PBEsol calculations in VASP are run one candidate at a time to find which of 11 crystals of space group I4/mmm has a bulk modulus of 192.7 GPa, within 7.0 GPa.

For the candidates, earlier calculations provide the mean nearest-neighbour distance listed here.

```
candidate	mean nearest-neighbour distance (Å)
TiW2	2.70
HfSn2O6	2.19
TaMo2	2.73
YAg2P2	2.59
Cu2Ir	2.56
Cs2Rb2Br2O	2.93
AgSn3	3.19
CdPb3Se2S2	2.87
NbNi3	2.54
Al3Ag	2.85
TiMo2	2.68
```

Guiding the choice here is a trend from earlier results for crystals of space group I4/mmm, in which a larger mean nearest-neighbour distance mostly comes with a lower bulk modulus.

1. Starting with TaMo2, the bulk modulus comes out as 260.1 GPa.
2. Cs2Rb2Br2O follows, as its mean nearest-neighbour distance of 2.93 Å is larger and the last result was too high. The result is 13.8 GPa.
3. The last two results, joined by a straight line, suggest a mean nearest-neighbour distance near 2.78 Å. Next is Al3Ag (2.85 Å), the closest remaining, with 91.5 GPa.

The search ends without a match. Based on the results so far and the rule guiding the search, the wanted crystal should have a mean nearest-neighbour distance between 2.73 Å and 2.85 Å, but none of the untried candidates falls in that range. The closest result was that of TaMo2, at 260.1 GPa.